The volume per atom of In4P3N (R3m) should come to 23.450 Å³, within 0.020 Å³. I search over the strain along [1-100] under uniaxial stress, with PBE in the unnamed plane-wave code. Only -3, -2, -1 and 0 % can be computed, so I stay with those.

First run, at 0 %: 23.762 Å³. Current result: too high. Because stretching a crystal usually gives it more volume, the next setting is −2 %. It gives 23.565 Å³. The last two points, joined by a straight line, put the target near −3.2 %. Closest available: −3 %. It gives 23.461 Å³. That is within the tolerance, so I stop here.